## Si5Ge3Sn2 (R3m): setting the density by biaxial strain in the (0001) plane

At which biaxial strain in the (0001) plane does the density of Si5Ge3Sn2 (R3m) reach 4.028 g/cm³, within 0.009 g/cm³? Calculations with PET-OMat-S in UPET answer this. Runs are possible only at -1.5, -0.75, 0, +0.75 and +1.5 %.

At −1.5 %, the first run gives 4.172 g/cm³. Next is 0 %, chosen because stretching a crystal usually lowers its density and the value so far is too high. It gives 4.078 g/cm³. Drawing a straight line through the last two points puts the target near +0.80 %, so +0.75 % comes next and gives 4.030 g/cm³. This falls within the tolerance, so the search for 4.028 g/cm³ ends with three runs.